### Which of the crystals that contain aluminium has the formation energy we want

Let's search 12 crystals that contain aluminium for one whose formation energy comes to -3.525 eV/atom, within 0.100 eV/atom, calculating one candidate at a time with r2SCAN in the unnamed plane-wave code.

Each candidate comes with a known mean atomic mass:

| candidate | structure | mean atomic mass (u) |
|---|---|---|
| Ta2Al3 | P4/m | 88.57 |
| YScAl2O6 | Imm2 | 28.38 |
| Al3PtRu2 | P4/mmm | 79.69 |
| TiNbAl6 | Cmmm | 37.83 |
| Ti6AlSnC2 | Fm-3m | 45.69 |
| ZnAl2PbO6 | P-6m2 | 42.25 |
| Al2Ga4PN5 | C2 | 36.16 |
| LuZr2AlO7 | Imma | 45.13 |
| Ba10Al10InSb | Pmm2 | 85.44 |
| AlCuO2 | R-3m | 30.63 |
| AlGaInAs3 | Cc | 72.72 |
| ZnAlAsS | R3m | 49.84 |

Earlier results for crystals that contain aluminium show that those with a higher mean atomic mass mostly have a higher formation energy, so we use that to choose.

Starting with AlCuO2, we get a formation energy of -2.289 eV/atom. The result exceeds the target, and the search turns to a lower mean atomic mass. The choice is YScAl2O6, at 28.38 u, which yields -3.549 eV/atom. So the search is over, since this crystal is the one being looked for.